### Target substitution energy: a search among point defects in crystals that contain scandium

Search over 8 point defects in crystals that contain scandium. Target substitution energy: -1.300 eV within 0.200 eV. Each candidate is a separate PBE calculation in VASP. The following table gives the change in volume per atom of each candidate. All values come from earlier calculations.

```
candidate   crystal structure                      defect  change in volume (%)
Sc4InN5                  I4/m  Mn-doped, cell of 30 atoms                 -1.78
ScAlIn2O6                  R3  Cd-doped, cell of 40 atoms                  3.73
Sc2Al2InN5               R-3m  Cd-doped, cell of 40 atoms                  2.45
ScNbB4                   Pmmm   S-doped, cell of 24 atoms                  3.11
YSc2AlN4                 P2/m  Hf-doped, cell of 32 atoms                 -2.01
ScIr2             cubic Laves  Lu-doped, cell of 24 atoms                  0.54
Sc3GaN4                  Pmm2  Cd-doped, cell of 32 atoms                  1.86
Sc2AlN3                  Immm  Sn-doped, cell of 30 atoms                  0.36
```

Earlier results for point defects in crystals that contain scandium show a trend. Those with a larger change in volume per atom mostly have a higher substitution energy. This guides the choice of the next candidate. Sn-doped Sc2AlN3 is calculated first. It gives 5.213 eV. The value is too high, so the search moves to a smaller change in volume per atom. Hf-doped YSc2AlN4 has -2.01 %, and its result is -1.306 eV. This crystal fits. The search is complete after two runs.